Which of 14 crystals of four elements reaches a minimum direct gap of 0.966 eV, within 0.080 eV? We answer by computing candidates in turn with PBEsol+U in VASP. Before computing these properties, we relaxed each structure with r2SCAN.

The mean atomic mass is already known for every candidate, as listed below.

\begin{tabular}{lrr}
\hline
candidate & structure & mean atomic mass (u) \\
\hline
ZrHfTi2O8 & Pmm2 & 41.1 \\
Ca2TiSnO6 & Fm-3m & 34.3 \\
LiLaNb2O7 & I-4m2 & 40.3 \\
ZrTi2Pb3O9 & Pmm2 & 63.5 \\
TiSnPb2O6 & Fm-3m & 67.7 \\
BaMnSbF & P4/nmm & 83.3 \\
TiPbBi2O6 & Pmm2 & 76.9 \\
Ba2TiSnO6 & Fm-3m & 53.7 \\
HfTiPb2O6 & Amm2 & 73.7 \\
Li2AlInTe4 & I-4 & 83.3 \\
LiLaTa2O7 & I-4m2 & 56.3 \\
LuAl2BiO6 & P4/mmm & 53.4 \\
CaMnSbF & P4/nmm & 58.9 \\
ZnCdHgTe3 & Imm2 & 126.9 \\
\hline
\end{tabular}

Among crystals of four elements, those with a higher mean atomic mass mostly have a smaller minimum direct gap, according to earlier results. The search uses this trend.

The first candidate is ZnCdHgTe3. Its minimum direct gap comes out as 0.215 eV. Since the value is below the target, we try BaMnSbF, with a lower mean atomic mass of 83.3 u. This gives 1.015 eV. With this result inside the tolerance, the search identifies this crystal and stops.